**Finding the strain along [1-100] under uniaxial stress that gives ScInN2 (P3m1) the wanted volume per atom**

At which strain along [1-100] under uniaxial stress does the volume per atom of ScInN2 (P3m1) reach 14.89 Å³, within 0.01 Å³? We answer this with calculations using MACE-MPA-0+D3(BJ) in MACE 0.3.16. The available settings are -2, -1, 0, +1 and +2 %, and runs can only be done at these values.

For a start, we try 0 %, which gives 14.83 Å³. The current result is too low. We can use what we know, namely that stretching a crystal usually gives it more volume, to pick +2 % as the next setting. It gives 14.89 Å³. This falls within the tolerance, so the search is finished.